The task in this exercise is to find the biaxial strain in the (010) plane that brings the mean nearest-neighbour distance of Mg3Te2Se (Imm2) to 2.666 Å, to within 0.002 Å, using r2SCAN as implemented in VASP 6.6.1. Calculations are available only at the following settings: 0, +0.75, +1.5 and +2.25 %.

Starting at 0 %, the calculation yields 2.653 Å. The value so far is too low. Because stretching a crystal usually moves its atoms apart, the next setting should lie on the side this indicates, so we try +1.5 %. It gives 2.669 Å. Since the target falls between the values at 0 % and +1.5 %, the next run is at +0.75 %, between the two. The result is 2.661 Å. The settings +0.75 % and +1.5 % are neighbours, and the target of 2.666 Å lies between their results, yet neither result is close enough. The nearer one is +1.5 %, with 2.669 Å. A straight line between the two results reaches the target at about +1.22 %.